Worked exercise: using PBE in Quantum ESPRESSO, determine the pressure for which the change in volume per atom of Si3N4 (I-43d) equals -6.80 % to within 0.20 %. Runs are available at 5, 10, 15 and 20 GPa only, so the answer must be sought among these settings.

Starting at 5 GPa, the result is -1.90 %.

The opening run, at an extreme setting, gave too high a value. That leaves settings on a single side. Next is 10 GPa, with a result of -3.64 %.

The straight line through the last pair of points crosses the target at about 19.1 GPa, so the next run is at 20 GPa, the nearest setting. It yields -6.79 %.

With -6.79 % at 20 GPa, the target of -6.80 % is met. In total three runs were needed.

All of the calculations discussed so far are summarised below, in the order in which they were made.

```json
[
  {"pressure (GPa)": 5, "change in volume (%)": -1.90},
  {"pressure (GPa)": 10, "change in volume (%)": -3.64},
  {"pressure (GPa)": 20, "change in volume (%)": -6.79}
]
```